Calculations with PBEsol in VASP are used to locate the share of Hf replaced by Zr at which the mean nearest-neighbour distance of Hf2N2O (Cm) equals 2.098 Å to within 0.001 Å. Runs are available only at 0, 16.7, 50, 83.3 and 100 %.

The search starts at 83.3 %, where the value is 2.121 Å. This is too high, and one run does not show which way to go, so a second run is made at 16.7 %. It gives 2.102 Å. The last two results, joined by a straight line, point to about 3 %. We run the nearest available setting, 0 %, and obtain 2.098 Å. The search is complete after three runs, since this value is within the tolerance.